### Matching a required mean nearest-neighbour distance within a set of crystals that contain thallium

This search targets a mean nearest-neighbour distance of 3.3784 Å (within 0.0500 Å) among 15 crystals that contain thallium. I calculate candidates one by one with MACE-MPA-0 in MACE. Each candidate's mean atomic mass is known in advance, as listed in the following table.

| candidate | structure | mean atomic mass (u) |
|---|---|---|
| TlNi2Se2 | I4/mmm | 95.9 |
| LaTlTe2 | R-3m | 149.6 |
| TlAg3Se2 | C2/m | 114.3 |
| Cs2TlFeF6 | Fm-3m | 64.0 |
| RbYb2TlSe2S2 | R3m | 107.3 |
| ZrHfInTlO6 | Cm | 68.5 |
| Cs2TlMoF6 | Fm-3m | 68.0 |
| InTlB2O6 | R-3 | 43.7 |
| YTl3 | Cu3Au type | 175.5 |
| Na2LiTlTe3 | P4/mmm | 91.4 |
| InTl2AuCl6 | P-3m1 | 93.3 |
| Tl2CO | P3m1 | 109.2 |
| TlAs2 | P6/mmm | 118.1 |
| YTlSn2O6 | I-42m | 62.7 |
| NaLi2TlTe3 | P4/mmm | 89.1 |

Since earlier results for crystals that contain thallium mostly pair a higher mean atomic mass with a larger mean nearest-neighbour distance, I use the mean atomic mass to pick which candidate to try.

InTl2AuCl6 is calculated first and gives 2.7236 Å.

The result falls short of the target. I therefore choose LaTlTe2, whose mean atomic mass is higher at 149.6 u, and obtain 3.3248 Å.

The value lies below the target, so I select YTl3, with a higher mean atomic mass of 175.5 u. I find 3.3791 Å.

This crystal matches the target of 3.3784 Å within the tolerance, so it is the one I was looking for. The search took three runs.